### Selecting among crystals of space group P6_3mc by lattice thermal conductivity at 300 K

The candidates are 11 crystals of space group P6_3mc, and the target is a lattice thermal conductivity at 300 K of 10.3 W/(m K), within 1.0 W/(m K). Calculations with PBEsol in VASP treat them one at a time. For each candidate, the Debye temperature is known from earlier calculations and appears in the following table.

```
candidate  elastic Debye temperature (K)
ZnBeS2                               468
KSnSb                                177
CdS                                  220
MgZnSe2                              250
CaAlAsO                              434
LiMgSb                               250
ZnHgS2                               226
CaAlPO                               532
RbSnAs                               194
KSnAs                                212
ZnS                                  356
```

Within crystals of space group P6_3mc, those with a higher Debye temperature have mostly shown a higher lattice thermal conductivity at 300 K in earlier results, and the selection follows this rule.

Calculation starts with ZnBeS2, whose lattice thermal conductivity at 300 K comes out at 28.0 W/(m K). A value that is too high calls for a lower Debye temperature, so MgZnSe2, whose Debye temperature is 250 K, is calculated next, giving 10.0 W/(m K). This crystal is the one sought, which ends the search after two runs.